Suppose we need the uniaxial stress of WSnO5 (Pmc2_1) to be −0.4 GPa, within 0.1 GPa. Calculations with r2SCAN in the unnamed plane-wave code tell us which strain along [001] under uniaxial stress achieves this. Calculations are available only at the following settings: -2, -1, +1 and +2 %.

The first run, at +1 %, gives 0.4 GPa. With the result too high, we can rely on a simple physical fact: more stretching needs more tensile stress. The setting that this suggests next is −2 %, and it gives −0.7 GPa. A linear estimate from the last two points puts the target near −1.2 %, so we run at −1 %, the closest setting, and obtain −0.4 GPa. This is within the tolerance, so the search ends here after three runs.